Which of the crystals that contain arsenic has the wanted minimum optical phonon frequency

Among 11 crystals that contain arsenic, which one has a minimum optical phonon frequency of 49.9 cm⁻¹, within 4.0 cm⁻¹? Calculations with PET-OMat-S in UPET 0.3.1 check one candidate at a time.

The bulk modulus of every candidate is known from earlier calculations. Here they are.

\begin{tabular}{lrr}
\hline
candidate & structure & bulk modulus (GPa) \\
\hline
Ga5In2Sb5As2 & Cm & 43 \\
B3SbAsP & Cm & 123 \\
In6AsN5 & P31m & 101 \\
TaMn6Al3As3 & P-6m2 & 127 \\
Zr2Co2SbAs & R3m & 128 \\
Al3Ga2As4P & R3m & 67 \\
ZnAsS & Pnma & 42 \\
In4SbAs2P & Cm & 46 \\
NaScZn4As4 & P2/m & 59 \\
Al5Ga3As5N3 & Cm & 76 \\
Ga2BSbAs2 & P3m1 & 68 \\
\hline
\end{tabular}

Earlier results for crystals that contain arsenic help here. In these, the minimum optical phonon frequency is mostly higher when the bulk modulus is higher. Start with Al5Ga3As5N3. The result is 56.2 cm⁻¹. This is too high, so we need a lower bulk modulus. Ga2BSbAs2 has 68 GPa. Its result is 52.6 cm⁻¹. Ga2BSbAs2 gives 52.6 cm⁻¹, within the tolerance. Done after two runs.